Which of 10 crystals of space group P3m1 has a mean nearest-neighbour distance of 2.182 Å, within 0.030 Å? Candidates are calculated one at a time with MACE-MPA-0+D3(BJ) in MACE. Each candidate is listed below with its known mean atomic mass.

| candidate | mean atomic mass (u) |
|---|---|
| GaIn3Se3S | 85.4 |
| AlGaIn2Te4 | 104.6 |
| BeCdSeS | 58.1 |
| LaScO3 | 46.4 |
| Ga6SbAs5 | 76.2 |
| In4Se3S | 91.0 |
| MgZn2O3 | 33.8 |
| Al5InN6 | 27.8 |
| Ga3InSe3S | 74.1 |
| ScGaO3 | 32.5 |

Among crystals of space group P3m1, a higher mean atomic mass has mostly gone together with a larger mean nearest-neighbour distance in earlier results, and the choice was made accordingly.

Starting with ScGaO3, the calculated mean nearest-neighbour distance is 1.933 Å.

The value is under the target. Next is LaScO3, whose mean atomic mass is higher, at 46.4 u. The result is 2.187 Å.

This is the crystal being searched for, and the search ends after two runs.